# GeSnTeS (P4/mmm): setting the mean nearest-neighbour distance by pressure

This brief seeks the pressure that brings the mean nearest-neighbour distance of GeSnTeS (P4/mmm) to 2.936 Å within 0.003 Å, using PBE in ABINIT. The available settings are limited to 0, 1, 2 and 3 GPa.

Starting at 0 GPa gives 2.953 Å. Because pressure usually brings the atoms closer together, a value that is too high points towards 2 GPa. That setting yields 2.918 Å. Drawing a straight line through the last two results gives about 1.0 GPa, so the next run is at 1 GPa, the nearest setting. It gives 2.935 Å. That meets the target of 2.936 Å within the tolerance, and the search stops after three runs.

All runs described above are listed below in the order in which they were carried out.

| pressure (GPa) | mean nearest-neighbour distance (Å) |
|---|---|
| 0 | 2.953 |
| 2 | 2.918 |
| 1 | 2.935 |